Which strain along [001] under uniaxial stress gives ZrNF (half-Heusler) a static permittivity of 34.14? The tolerance is 0.10. Runs with PBEsol in VASP 6.6.1 settle this. Runs are available only at the following settings: -1, -0.5, 0, +0.5 and +1 %.

Run one is at 0 %. It gives 35.08.
This is too high. One run does not show which way to go. A second run at +0.5 % gives 35.62.
A straight line through the two latest points reaches the target at roughly −0.87 %. The setting −1 % comes closest. The run there gives 34.09.
The tolerance is met. The search is complete after three runs.